For SnSe (rock salt), the share of Se replaced by S is varied until the maximum zone-centre vibration frequency comes within 1.00 cm⁻¹ of 106.66 cm⁻¹, with each setting calculated in Quantum ESPRESSO at the PBEsol level. Calculations can be performed only at 0, 25, 50, 75 and 100 %.

The search is started at 50 %, where 103.02 cm⁻¹ is found. This value is below the target. Since the direction of the required change cannot be inferred from a single run, a second run is made at 100 %, which gives 110.80 cm⁻¹. A straight line through the last two runs reaches the target at about 73 %. The nearest available setting, 75 %, is used next and gives 106.96 cm⁻¹. The target is thereby met within the tolerance, so no further runs are made.